Using the unnamed code and r2SCAN+D4, we look for the share of Se replaced by Te at which the calculated mean nearest-neighbour distance of In2SeS (R3m) equals 2.6014 Å, allowing a deviation of 0.0050 Å. The calculations in this exercise can only be run at the following settings: 0, 33.3, 66.7 and 100 %.

We begin with a run at 0 %, which gives 2.5848 Å. Run one took an extreme setting and fell short. Settings on one side are all that is left. Trying 33.3 % gives 2.6048 Å. This result is within the tolerance, which completes the search. An interpolation between the runs places the exact value of 2.6014 Å at about 27.6 %.